Band gap of InAlN2 (P3m1) as a function of pressure

Here the band gap of InAlN2 (P3m1) should come out at 1.207 eV, within 0.010 eV. The unknown is the pressure. We search for it with PBE runs in Elk. Structural relaxation was done first, with PBEsol, not with the method used for the values here. Calculations can be run at 0, 5, 10, 15 and 20 GPa, and at no other setting.

A first calculation at 0 GPa gives 1.000 eV. Starting at an extreme setting gave a value that was too low. Only one direction is now open. The next run uses 5 GPa and returns 1.080 eV.

Fit a straight line to the last two points. It meets the target at about 12.9 GPa. So the next run is at 15 GPa, the nearest setting, and gives 1.202 eV. The result falls within the tolerance. No further runs are needed.